The question addressed here is at which biaxial strain in the (10-10) plane the maximum zone-centre phonon frequency without LO shift of SiBPN4 (R3) reaches 1329.5 cm⁻¹, within 9.0 cm⁻¹, and it is answered by r2SCAN calculations in the unnamed plane-wave code. Calculations are available only at 0, +1.5, +3 and +4.5 %, so the answer can be given only in terms of these settings.

Starting at 0 %, the first run returns 1391.5 cm⁻¹. The opening run used a setting at the limit of the range, and its value turned out to be too high. This left only one side of the range open, so the search moved on to +3 %, where the value was 1275.2 cm⁻¹. A linear estimate based on the last two runs puts the target near +1.6 %. Since the closest setting available is +1.5 %, the run is made there, with a result of 1334.2 cm⁻¹. With this value inside the tolerance, the search is complete, having taken three runs in total.